## Search among crystals that contain aluminium for a set mean nearest-neighbour distance

Search among 9 crystals that contain aluminium for a mean nearest-neighbour distance of 1.698 Å, tolerance 0.030 Å. Method: PBEsol in Quantum ESPRESSO 7.5, one candidate per run. The search starts from the known mean atomic mass of each crystal, listed here.

| candidate | mean atomic mass (u) |
|---|---|
| Al2InAs2P (I-4m2) | 58.27 |
| Al2Cu (Immm) | 39.17 |
| AlPbP (P3m1) | 88.39 |
| CsAlS2 (Fd-3m) | 56.00 |
| AlFeCo2 (P4/mmm) | 50.17 |
| Al2SiO5 (Pnma) | 20.26 |
| AlGa2InSb4 (P3m1) | 96.04 |
| ScAlO3 (cubic perovskite) | 23.99 |
| Al2Co2Cu (I4/mmm) | 47.08 |

Earlier results for crystals that contain aluminium show that a higher mean atomic mass mostly goes with a larger mean nearest-neighbour distance. This guides the choice.

Start: ScAlO3, with a mean nearest-neighbour distance of 1.956 Å. Too high. We choose Al2SiO5, with a lower mean atomic mass of 20.26 u. It gives 1.681 Å. This crystal fits the target 1.698 Å. The search ends here, after two runs.